**Finding the biaxial strain in the (010) plane at which SeBr (Aea2) reaches a target density**

Which biaxial strain in the (010) plane gives SeBr (Aea2) a density of 4.62 g/cm³, within 0.01 g/cm³? Runs with rev-vdW-DF2 in VASP are carried out until this is settled. Calculations can be carried out only at the following settings: -0.8, 0, +0.8 and +1.6 %.

A first calculation is made at +1.6 %. The result is 4.51 g/cm³.

It is known that stretching a crystal usually lowers its density. With the present value too low, the search therefore continues with 0 %, and the result is 4.62 g/cm³. This agrees with the target of 4.62 g/cm³ within the tolerance, which concludes the search after two runs.